## Setting the biaxial strain in the (001) plane to obtain a given strain normal to the plane for TaWC2 (P4/mmm)

We ask at which biaxial strain in the (001) plane the strain normal to the plane of TaWC2 (P4/mmm) reaches -0.519 % within 0.050 %, and answer this with PBEsol calculations in VASP. We compute this quantity only at -1.5, -0.75, +0.75 and +1.5 %.

At -0.75 %, the calculation yields 0.226 %.

Because a crystal that is stretched in a plane usually gets thinner across it and the present value is too high, we choose +0.75 % as the next setting. It gives -0.236 %.

From a linear estimate, the target lies at about +1.67 %. The nearest setting we can use is +1.5 %, and it yields -0.495 %.

This run satisfies the tolerance and completes the search.